For AlIn3Sb3N (Pmm2), the question is at which biaxial strain in the (001) plane the mean nearest-neighbour distance reaches 2.590 Å, within 0.001 Å. Calculations with PBE in Quantum ESPRESSO 7.5 answer it one run at a time. The calculations can only be carried out at a fixed set of settings, namely -1, -0.5, 0, +0.5 and +1 %.

The search opens at 0 %, with a result of 2.585 Å. The value so far is too low. Since stretching a crystal usually moves its atoms apart, the next setting to try is +0.5 %, on the side this points to. It gives 2.590 Å. This result is within the tolerance, which brings the search to an end.